In this section I look for the biaxial strain in the (001) plane that brings the volume per atom of LuNi4Sn (F-43m) to 14.433 Å³, within 0.009 Å³, with calculations done in VASP 6.6.1 at the PBE level. Only the settings 0, +0.5, +1 and +1.5 % were available for the runs.

At 0 %, the first calculation gives 14.322 Å³.

It is known that stretching a crystal usually gives it more volume. As the current value was too low, this pointed towards +0.5 %, and that run returned 14.379 Å³.

The last two runs give a straight line that meets the target at roughly +0.97 %, and the run at the closest available setting, +1 %, gives 14.438 Å³.

As this falls within the allowed deviation from 14.433 Å³, the search stopped here, having taken three runs in total.